The question was at which strain along [0001] under uniaxial stress the density of states near the Fermi level of TiCrSiC (R3m) reached 0.85 states/eV per atom, within 0.01 states/eV per atom. I answered it with calculations using r2SCAN in GPAW 26.7.0. Only the settings -4.5, -3, -1.5 and 0 % were available for runs, so I could not check anything in between.

The first run, at 0 %, gave 0.91 states/eV per atom. The result from the first run, made at an end setting, was too high. Because no setting existed past that end, the search could only continue in one direction, and −1.5 % gave 0.85 states/eV per atom. That matched the target of 0.85 states/eV per atom within the tolerance, so I stopped.